At which biaxial strain in the (100) plane does the density of ZrGePb2O6 (Amm2) reach 8.56 g/cm³, within 0.02 g/cm³? Calculations with PBEsol in VASP are used to find out. For this, the options are -3.6, -2.4, -1.2 and 0 %, with nothing outside that list.

We start at 0 %, which gives 8.31 g/cm³. So far the result is too low, and stretching a crystal usually lowers its density. That points to -2.4 %, and the run there gives 8.56 g/cm³. This result is within tolerance, and the search is done.